**Searching crystals that contain barium for a target mean nearest-neighbour distance**

Among 12 crystals that contain barium, I look for a mean nearest-neighbour distance of 1.939 Å within 0.050 Å. Each candidate is calculated in turn with r2SCAN in the unnamed code.

The following table lists the mean atomic mass of all candidates, which is known beforehand.

```
candidate        structure  mean atomic mass (u)
Ba2SrTi3O9              Pm                 43.32
Ba2MoO4             I4/mmm                 62.09
BaSr4Ta2Nb2O15        P3m1                 53.15
Ba2HfTiS6            Fm-3m                 69.34
Ba3Sr2Ta2Nb2O15       P3m1                 57.29
Ba2MgInSi2            Pmm2                 78.33
BaSb2               P2_1/m                126.95
BaCl2                 Pnma                 69.41
BaRu2O6              P-31m                 48.38
BaCaPb4               Pnma                167.70
BaSrO4              P4/mmm                 48.16
BaAu2               P6/mmm                177.09
```

Since earlier results for crystals that contain barium mostly pair a higher mean atomic mass with a larger mean nearest-neighbour distance, I use the mean atomic mass to pick which candidate to try.

I start with BaAu2, whose mean nearest-neighbour distance comes out as 3.027 Å. With the result above the target, I move to Ba2MgInSi2, whose mean atomic mass of 78.33 u is lower. The calculation gives 2.970 Å. Too high. A crystal with a lower mean atomic mass comes next, namely BaSrO4 at 48.16 u, which gives 1.870 Å. Drawing a straight line through the two most recent results, I place the target at a mean atomic mass of about 50.05 u. Among those left, BaRu2O6 (48.38 u) lies nearest and gives 2.014 Å. I conclude the search after four runs without finding the wanted crystal. The search rule, together with the computed values, places the required mean atomic mass between 48.16 u and 48.38 u, and none of the candidates not yet tried lies there. Of all results, the value for BaSrO4, 1.870 Å, came closest.